# Finding a crystal of the desired minimum direct gap among crystals of space group P3m1

In this section, 14 crystals of space group P3m1 were searched for one with a minimum direct gap of 3.3 eV to within 0.1 eV. The runs were made one after another with GLLB-SC in GPAW. Before these calculations, the structures had been relaxed with a different method, PBEsol.

The table below lists the mean atomic mass of the candidates, which was known before the search began.

```
candidate   mean atomic mass (u)
YSc2Ga3N6                  39.34
AlGa5N6                    38.30
AlIn2As3                   80.23
MgZnHgS3                   64.41
Cd3HgTe4                  131.03
Zn2SnS3                    57.61
GeSn2Te2S                  99.55
Al2GaN3                    27.62
B3BiSbAs                   73.02
CaZnO2                     34.36
Mg2Zn2SeS3                 44.32
AlIn2Sb3                  103.65
MgCdTeS                    74.09
AlInAs2                    72.91
```

In choosing among the candidates, use was made of earlier results for crystals of space group P3m1: those with a higher mean atomic mass had mostly shown a smaller minimum direct gap. For Zn2SnS3, the first candidate, the minimum direct gap was 1.7 eV. The value lay below the target. The next candidate therefore had a lower mean atomic mass: Al2GaN3, with 27.62 u, which gave 4.8 eV. By a linear estimate through the last two results, the target lay at a mean atomic mass of about 42.13 u. Of those not yet calculated, Mg2Zn2SeS3, at 44.32 u, came closest. It gave 3.3 eV. This crystal was therefore the one sought, and the search ended after three runs.